**The elastic constant C11 of crystals of space group R3m: a screening for a target value**

The question is which of 13 crystals of space group R3m has an elastic constant C11 of 451.8 GPa, to within 10.0 GPa. Candidates are calculated one after the other with PBEsol in the unnamed code.

Earlier calculations give the volume per atom of each candidate. The values are listed below.

| candidate | volume per atom (Å³) |
|---|---|
| GaIn6As7 | 27.41 |
| AlInP2 | 22.81 |
| ZrAlCN | 10.83 |
| Cs2TiBr3Cl3 | 31.60 |
| Al4CdAs4Te | 24.70 |
| Ti7VC4 | 12.72 |
| CuAg3Ge4P4S4 | 20.47 |
| Ge11Pb3 | 26.49 |
| Ti7NbC4 | 13.12 |
| Ti2GaN | 12.67 |
| HfTaC | 14.71 |
| AgAuSn | 19.65 |
| Ti7TaC4 | 13.09 |

For crystals of space group R3m, the elastic constant C11 has mostly decreased as the volume per atom increased in earlier results. The choice of the next candidate follows this pattern. Ti7NbC4 is calculated first. The result is 272.4 GPa. Since the result is too low, a candidate with a smaller volume per atom is chosen. Ti2GaN has a volume per atom of 12.67 Å³ and gives 328.2 GPa. Too low a value calls for a smaller volume per atom. The candidate ZrAlCN, with 10.83 Å³, is calculated next and gives 452.1 GPa. It meets the target of 451.8 GPa within the tolerance. The search ends after three runs.